**Biaxial strain in the (0001) plane and the mean nearest-neighbour distance of BiSe (P-3m1)**

Calculations with PBE+D3(BJ), performed in VASP, are used to determine the biaxial strain in the (0001) plane at which BiSe (P-3m1) attains a mean nearest-neighbour distance of 2.9243 Å, within 0.0020 Å. The admissible settings for a run are limited to -4.5, -3, -1.5 and 0 %.

The search begins at 0 %, where the result is 2.9349 Å. At this stage the result was too high. It is known that stretching a crystal usually moves its atoms apart. Accordingly, the search moved to -1.5 %, where the calculated value was 2.9240 Å. This satisfies the tolerance. In total the search comprised two runs. By interpolation between the calculated points, the setting for exactly 2.9243 Å is about -1.46 %.